# Locating a target volume per atom for LaYCu2Sb4 (P4mm) by varying the strain along [100] under uniaxial stress

At what strain along [100] under uniaxial stress does the volume per atom of LaYCu2Sb4 (P4mm) come to 24.267 Å³, within a tolerance of 0.020 Å³? This is settled by calculations at the MACE-MPA-0 level in MACE 0.3.16. Calculations are, however, available only at -2.4, -1.2, 0, +1.2 and +2.4 %, so the answer must be drawn from these settings alone.

At +2.4 %, the calculation yields 24.390 Å³. 0 % is the setting taken next. The reasoning is straightforward: the value is at present too high, and stretching a crystal usually gives it more volume. At 0 % the calculation gives 24.173 Å³. A straight line through the last two runs reaches the target at about +1.0 %. The nearest available setting is +1.2 %, which gives 24.280 Å³. As this is within the tolerance of the target, the search is complete, having required three runs in all.

The table that follows sets out all of these runs in the sequence in which they were performed.

```
strain (%)  volume per atom (Å³)
2.4                       24.390
0                         24.173
1.2                       24.280
```